## Search among crystals of space group P4/mmm that contain oxygen for a crystal with a set minimum direct gap

The question addressed is which of 10 crystals of space group P4/mmm that contain oxygen has a minimum direct gap of 2.9 eV, within 0.1 eV. The minimum direct gap is calculated one candidate at a time with PBEsol in GPAW 26.7.0.

The following table lists the formation energy of the candidates, taken from earlier calculations.

```
candidate  formation energy (eV/atom)
ZrHfPb2O6                     -2.5080
Ca2SO                         -2.3420
WTeO6                         -1.4865
Hf2SnPbO6                     -2.4702
BaSrO2                        -2.6158
ZrHfGe2O6                     -2.1220
KYZr2O6                       -3.1712
ZrHfSn2O6                     -2.4033
K3Ta2NbO9                     -2.6838
NaYSn2O6                      -2.0867
```

In choosing candidates, use is made of earlier results for crystals of space group P4/mmm that contain oxygen, in which a smaller minimum direct gap was mostly found where the formation energy was higher. A first calculation was made for Hf2SnPbO6, giving 2.0 eV. To bring the result up, a candidate with a lower formation energy is needed. The next calculation is for KYZr2O6, with a formation energy of -3.1712 eV/atom, and gives 2.9 eV. This crystal is therefore taken to be the one sought, and the search is concluded after two runs.